Calculations with PBEsol in the unnamed code serve to find the biaxial strain in the (110) plane that brings the density of Zr2HfTiO8 (I-42m) to 6.935 g/cm³, to within 0.009 g/cm³. Calculations are available only at -3, -2, -1 and 0 %, so the answer must be chosen from these settings.

The first run, at 0 %, gives 6.838 g/cm³. The value so far is too low. Since stretching a crystal usually lowers its density, the next run uses -1 %, which gives 6.882 g/cm³. The last two points, joined by a straight line, meet the target at roughly -2.2 %. The closest available setting is -2 %, with a result of 6.940 g/cm³. With this result inside the tolerance, the search stops.

The following table summarizes every run in the sequence in which it was carried out.

```
strain (%)  density (g/cm³)
0                     6.838
-1                    6.882
-2                    6.940
```